We sought the biaxial strain in its plane at which the minimum direct gap of CdSnSeS (single layer) reaches 1.282 eV, within 0.020 eV. The minimum direct gap was calculated with HSE06 in VASP 6.6.1. All structures were first relaxed with PBEsol. Only -1.6, -0.8, 0, +0.8 and +1.6 % are available as settings for the runs.

Starting at 0 %, we obtain 1.126 eV. This is too low. To find the direction, we made a second run at +1.6 %, which gives 1.351 eV. A straight line through the last two runs reaches the target at about +1.11 %. The nearest available setting is +0.8 %, which gives 1.241 eV. Neither +0.8 % nor +1.6 % gives a result within the tolerance, although the two settings are neighbours and the target of 1.282 eV lies between their results. The best result is 1.241 eV, for +0.8 %. A straight line through both results reaches the target at roughly +1.10 %.

Each run from the steps above is given in the table below, in the order performed.

\begin{tabular}{lr}
\hline
strain (\%) & minimum direct gap (eV) \\
\hline
0 & 1.126 \\
1.6 & 1.351 \\
0.8 & 1.241 \\
\hline
\end{tabular}